Using PET-OMAD-S in UPET, I looked for the biaxial strain in the (001) plane at which the density of Zn4Te3S (P-43m) equals 5.557 g/cm³ to within 0.006 g/cm³. Only the following settings could be computed: -2.4, -1.6, -0.8 and 0 %.

The first calculation, at 0 %, comes out at 5.476 g/cm³.

So far the value was too low. It is well established that stretching a crystal usually lowers its density, so the next setting to try was -1.6 %, and it gave 5.553 g/cm³.

Since this is within the tolerance, there was no need for another run.